The task is to find the biaxial strain in the (0001) plane that brings the mean nearest-neighbour distance of TaNbN2 (P-6) to 2.0809 Å, within 0.0009 Å. Each run is a PBE calculation in SIESTA 5.4.2. Only the settings -1.5, -1, -0.5 and 0 % are open to us.

First run: at 0 %, the result is 2.0919 Å. So far the value is too high. We know that stretching a crystal usually moves its atoms apart. The search therefore moves to -1 %. The result is 2.0803 Å. This meets the target within the tolerance. The search took two runs.